This entry searches 13 crystals of space group Pmm2 for a Debye temperature of 316.1 K. A deviation of 10.0 K is accepted. Each candidate is calculated in turn with SevenNet-l3i5 in SevenNet. The mean nearest-neighbour distance of every candidate is known from earlier calculations. It is listed below.

| candidate | mean nearest-neighbour distance (Å) |
|---|---|
| CrMoC2 | 2.0943 |
| Zr2HfTiN4 | 2.2538 |
| Al4NiRh2Ir | 2.5641 |
| BaZr2PbO6 | 2.2087 |
| SrZr2SnO6 | 2.1445 |
| AlNi2Cu3AgSn | 2.6264 |
| In3SbAsP | 2.6657 |
| Ti2NbCo8W | 2.4675 |
| TiSnPb2O6 | 2.0714 |
| In2Ni6BiSb | 2.5301 |
| MnCoNiPt | 2.4979 |
| BaSrTiSnO6 | 2.1336 |
| Ta5NbHgSn | 2.7230 |

The choice of candidate follows a rule for crystals of space group Pmm2. In earlier results, a larger mean nearest-neighbour distance mostly came with a lower Debye temperature.

First, BaZr2PbO6 is calculated. It gives 405.5 K. The value is too high. The search moves to a larger mean nearest-neighbour distance. For Zr2HfTiN4, with 2.2538 Å, the result is 571.9 K. The calculation for Zr2HfTiN4 did not bring the target closer. Clearly the mean nearest-neighbour distance does not decide alone. The search continues. The next candidate, AlNi2Cu3AgSn, has a larger mean nearest-neighbour distance (2.6264 Å), as the last result was too high. It gives 284.1 K. If the last two results are joined by a straight line, the target corresponds to a mean nearest-neighbour distance of roughly 2.5850 Å. Among those not yet calculated, Al4NiRh2Ir (2.5641 Å) is nearest, and the result is 319.1 K. The candidate Al4NiRh2Ir meets the target with 319.1 K. The search took four runs.